Which of 12 crystals of space group R-3m that contain oxygen has a volume per atom of 10.52 Å³, within 0.30 Å³? The volume per atom is calculated with MACE-MPA-0 in MACE, one candidate at a time.

Candidates with their known mean atomic mass:

```json
[
  {"candidate": "Mg6SnO7", "mean atomic mass (u)": 26.90},
  {"candidate": "Sc2AsO", "mean atomic mass (u)": 45.21},
  {"candidate": "Sn2SO3", "mean atomic mass (u)": 52.91},
  {"candidate": "LiCoO2", "mean atomic mass (u)": 24.47},
  {"candidate": "Ca8ZnCuO10", "mean atomic mass (u)": 30.48},
  {"candidate": "Mn3Cu2O5", "mean atomic mass (u)": 37.19},
  {"candidate": "Ba2TaSnO6", "mean atomic mass (u)": 67.03},
  {"candidate": "MgPdO2", "mean atomic mass (u)": 40.68},
  {"candidate": "In2CO", "mean atomic mass (u)": 64.41},
  {"candidate": "Sr2SO", "mean atomic mass (u)": 55.82},
  {"candidate": "Li2NbFe3O8", "mean atomic mass (u)": 28.74},
  {"candidate": "Co3BiO8", "mean atomic mass (u)": 42.81}
]
```

Within crystals of space group R-3m that contain oxygen, earlier results suggest that a higher mean atomic mass mostly means a larger volume per atom. Candidates picked with that in mind.

1. Run 1: Ca8ZnCuO10, with a volume per atom of 13.27 Å³.
2. Too high, so next a crystal with a lower mean atomic mass: LiCoO2 (mean atomic mass 24.47 u), which gives 8.50 Å³.
3. The last two results, joined by a straight line, meet the target at a mean atomic mass of about 27.02 u. Of the remaining crystals, Mg6SnO7 (26.90 u) is closest. It gives 10.55 Å³.

This is the crystal sought (target 10.52 Å³). Search stopped after three runs.